**Dependence of the volume per atom of GeSnI2Br2 (R3m) on strain along [1-100] under uniaxial stress**

The question addressed is at which strain along [1-100] under uniaxial stress the volume per atom of GeSnI2Br2 (R3m) comes to 35.10 Å³, within 0.03 Å³. It is answered with rev-vdW-DF2 calculations in VASP. Runs are restricted to -2.4, -1.2, 0, +1.2 and +2.4 %.

The search is started at 0 %, where 34.75 Å³ is obtained.

Because stretching a crystal usually gives it more volume, and the value so far is too low, the search was moved to +1.2 %. A value of 34.92 Å³ was found.

A straight-line estimate through the last two points gives about +2.5 %. The nearest available setting is +2.4 %, and it yields 35.09 Å³.

This is within the tolerance, and the search ends after three runs.